Target: a transverse speed of sound of 1.603 km/s, within 0.070 km/s, among 9 crystals of two elements. Calculations run one candidate at a time, with SevenNet-l3i5 in SevenNet. The candidates, with mean nearest-neighbour distance as known from earlier calculations:

```
candidate     structure  mean nearest-neighbour distance (Å)
Ge7Sn3             Imm2                               2.5467
Cd7Pd3            Im-3m                               2.8046
SiC            wurtzite                               1.8924
InP           NiAs type                               2.7912
HfCo3        Cu3Au type                               2.6363
TmN           rock salt                               2.4053
Al2Au      antifluorite                               2.6253
Sn3N4            P6_3/m                               2.0570
CoCu3              Pmmm                               2.4879
```

The choice follows earlier results for crystals of two elements: those with a larger mean nearest-neighbour distance mostly have a lower transverse speed of sound.

1. A first calculation for HfCo3 gives 1.819 km/s.
2. The value lies above the target. A larger mean nearest-neighbour distance is called for, and InP, at 2.7912 Å, gives 1.569 km/s.

Found after two runs: this crystal is within the tolerance of the target value.